The question is this. At which strain along [11-20] under uniaxial stress does the transverse strain of NbMoS4 (P-6m2) reach -0.12 %, within 0.03 %? Calculations with PBE+D3(BJ) in GPAW will answer it. The choice of setting is limited. A run can be made at -1.5, -0.75, +0.75 and +1.5 % only.

The search starts at +1.5 %, which gives -0.29 %. The current value is too low. We recall that a crystal that is stretched in one direction usually shrinks across it. This points to +0.75 % as the next setting, and the calculation gives -0.14 %. That value falls within the tolerance, and the search stops here.